### Selecting a crystal from crystals of space group Fm-3m by its elastic constant C12

Among 10 crystals of space group Fm-3m, the workflow searches for one with an elastic constant C12 of 19.30 GPa within 3.00 GPa. The elastic constant C12 is obtained from PBEsol calculations in SIESTA 5.4.2, one candidate at a time. For each candidate, the mean nearest-neighbour distance is already known from previous calculations and is listed below.

```
candidate,mean nearest-neighbour distance (Å)
Cs2YAgCl6,2.8361
Li3Pb,2.8760
Li3Ag,2.7362
Ba2TiPbO6,2.1755
Cs2TaNbO6,2.2146
Cs2YAgF6,2.3998
Rb2PtCl6,2.5920
Na6Se2ClO8F,2.0006
Li3In,2.8568
Ba2TaAlO6,2.1448
```

For crystals of space group Fm-3m, earlier results indicate that the elastic constant C12 is mostly lower where the mean nearest-neighbour distance is larger. The search uses this to decide which candidate to try.

The search begins with Ba2TiPbO6, which gives 83.07 GPa. Since the value is too high, a candidate with a larger mean nearest-neighbour distance is chosen next. This is Li3Ag, whose mean nearest-neighbour distance is 2.7362 Å, and its result is 31.28 GPa. By a straight line through the two latest results, the target lies near a mean nearest-neighbour distance of 2.8659 Å. So next is Li3In, at 2.8568 Å: 22.81 GPa. To bring the value down, the next candidate should have a larger mean nearest-neighbour distance. The choice is Li3Pb, at 2.8760 Å, which gives 22.05 GPa. With this result inside the tolerance, the crystal is identified, and the workflow stops after four runs.